To find which of 11 crystals of the CsCl type has a shear modulus of 18.4 GPa within 2.0 GPa, calculations with PET-OMat-S in UPET 0.3.1 were carried out candidate by candidate.

The mean nearest-neighbour distance of each candidate, as known from earlier calculations, is listed in the following table.

| candidate | mean nearest-neighbour distance (Å) |
|---|---|
| ZrCu | 2.83 |
| VMn | 2.49 |
| ThBi | 3.42 |
| PtBi | 3.05 |
| AlFe | 2.49 |
| TiNi | 2.60 |
| CoSn | 2.73 |
| AlNi | 2.50 |
| CoGe | 2.53 |
| InNi | 2.73 |
| GaNi | 2.52 |

Among crystals of the CsCl type, a larger mean nearest-neighbour distance has been found in earlier results to go mostly with a lower shear modulus, and the choice of candidates was guided accordingly. For GaNi, the first candidate, the calculation gave 43.3 GPa. This result is too high, so a candidate with a larger mean nearest-neighbour distance was taken next: CoSn, with a mean nearest-neighbour distance of 2.73 Å. It gave 17.1 GPa. With this, the sought crystal was found after two runs in total.